Which share of Na replaced by Ag gives NaLiS (half-Heusler) a band gap of 2.3 eV, within 0.1 eV, is the question here, and calculations with PBE in VASP settle it. We restrict the runs to 0, 25, 50, 75 and 100 %, and no intermediate settings are computed.

The search starts at 0 %, where the result is 3.1 eV. With the first run at the edge of the range and its value too high, every remaining candidate lies on one side. The search turns to 50 % and obtains 1.6 eV. A linear estimate places the target at about 27 %. Taking the nearest available setting, 25 %, we obtain 2.3 eV. This meets the target of 2.3 eV within the tolerance, so no further runs are needed.